# Matching a desired volume per atom within crystals that contain zirconium

This study searches 14 crystals that contain zirconium for a volume per atom of 11.24 Å³ within 0.40 Å³. Each candidate is evaluated in turn with PBEsol as implemented in GPAW 26.7.0.

Known values of the mean atomic mass for all candidates are summarised as follows.

```
candidate	structure	mean atomic mass (u)
ZrAu2	I4/mmm	162
ZrWN	Cm	96
Zr3Ru2MoSi3	Amm2	73
Zr4SeC2S	P-3m1	62
Zr4SiC	Imma	67
ZrTl2NiTe4	I-42m	134
ZrTiS4	C2/m	45
SrZrHfPbO6	F-43m	66
Mg2ZrTiO6	R3	28
ZrTiMoN3	P3m1	46
ZrHfWC3	P3m1	82
ZrTiPb2O6	P4mm	65
Zr2HfNbN4	P-6m2	64
ZrSi2GeO8	C2/m	29
```

The choice of candidates is guided by the observation, from earlier results for crystals that contain zirconium, that a higher mean atomic mass tends to coincide with a larger volume per atom.

1. For the first candidate, SrZrHfPbO6, the calculated volume per atom is 14.03 Å³.
2. Since the result lies above the target, the next candidate should have a lower mean atomic mass. The choice is ZrTiMoN3 (46 u), giving 10.26 Å³.
3. With the value too low, a higher mean atomic mass is sought, and Zr2HfNbN4 (64 u) is selected. It returns 11.29 Å³.

Agreement with 11.24 Å³ is achieved within the tolerance, identifying this crystal as the one sought.